Thickness of a film with (100) faces as a control parameter for the density of states near the Fermi level of VRuN (I-4m2)

The question addressed here is the thickness of a film with (100) faces needed for the density of states near the Fermi level of VRuN (I-4m2) to reach 0.92 states/eV per atom within 0.01 states/eV per atom. It is answered by PBE calculations run in CP2K. Calculations are available only at 4, 6.1, 8.1 and 10.1 Å.

The search starts at 6.1 Å, where the result is 0.89 states/eV per atom. This is too low, and a single run does not show which direction raises it, so a second run is made at 10.1 Å. It gives 0.70 states/eV per atom.

This moved away from the target. The search therefore turns to the other side, at 4 Å, which gives 0.92 states/eV per atom. The value falls within the tolerance, which ends the search after three runs.